Controlling the effective hole mass of Ga2In2Se3S (P3m1) through the biaxial strain in the (0001) plane

To determine the biaxial strain in the (0001) plane at which Ga2In2Se3S (P3m1) attains an effective hole mass of 0.289 mₑ, within 0.007 mₑ, a series of PBE+D3(BJ) calculations was carried out in SIESTA. The atomic positions and cell shapes had been optimized beforehand with r2SCAN+D3(BJ). Only the settings -2, -1, 0, +1 and +2 % can be examined, as the runs are restricted to these values.

Starting at -2 %, the calculation gives 0.431 mₑ. With the first run placed at one end of the range of settings and its result too high, the remaining candidates all lay on one side, and the following run, at 0 %, gave 0.365 mₑ.

From the last two runs, a linear estimate puts the target at roughly +2.3 %. The closest setting that can be used is +2 %, where the value is 0.292 mₑ. This is close enough to the target of 0.289 mₑ, and the search ended after three runs.

The complete series of runs, in the order in which it was carried out, is given in the following table.

```
strain (%)  hole mass (mₑ)
-2                   0.431
0                    0.365
2                    0.292
```